Tuning the density of ScAl2InN4 (P3m1) by biaxial strain in the (11-20) plane

The question here is which biaxial strain in the (11-20) plane gives ScAl2InN4 (P3m1) a density of 4.33 g/cm³, within 0.01 g/cm³, and we settled it with PBE calculations in VASP. Calculations are available only at -2.25, -1.5, -0.75 and 0 %, so the answer is limited to these settings.

Starting at -0.75 %, we obtain 4.37 g/cm³. It is known that stretching a crystal usually lowers its density. As the value so far is too high, the search turned to 0 %, where the result was 4.33 g/cm³. This is within the tolerance, which ends the search after two runs.